Among 8 crystals of space group Pnnm, I'm looking for one whose net spin moment per atom comes to 0.205 μB, within 0.040 μB. Method: PBE in VASP, one candidate per run. For each candidate, the mean nearest-neighbour distance from earlier calculations is as follows.

<table>
<tr><th>candidate</th><th>mean nearest-neighbour distance (Å)</th></tr>
<tr><td>VS2</td><td>2.30</td></tr>
<tr><td>FeSb2</td><td>2.57</td></tr>
<tr><td>MnS2</td><td>2.25</td></tr>
<tr><td>Ag3Ir</td><td>2.75</td></tr>
<tr><td>CrSb2</td><td>2.72</td></tr>
<tr><td>CoSe2</td><td>2.40</td></tr>
<tr><td>VSe2</td><td>2.49</td></tr>
<tr><td>CrGeTe2</td><td>2.88</td></tr>
</table>

Guide for the choice: in earlier results for crystals of space group Pnnm, those with a larger mean nearest-neighbour distance mostly also have a larger net spin moment per atom.

I started with VS2, which gives a net spin moment per atom of 0.053 μB. That's too low, so next is a crystal with a larger mean nearest-neighbour distance: VSe2, at 2.49 Å. It gives 0.355 μB. A linear estimate from the two most recent results suggests a mean nearest-neighbour distance of approximately 2.40 Å. The nearest remaining candidate is CoSe2, with 2.40 Å, which yields 0.141 μB. Nothing found after three runs. The goal was 0.205 μB, and the results point to a mean nearest-neighbour distance somewhere between 2.40 Å and 2.49 Å. No candidate left to try sits in that range. The nearest value came from CoSe2, with 0.141 μB.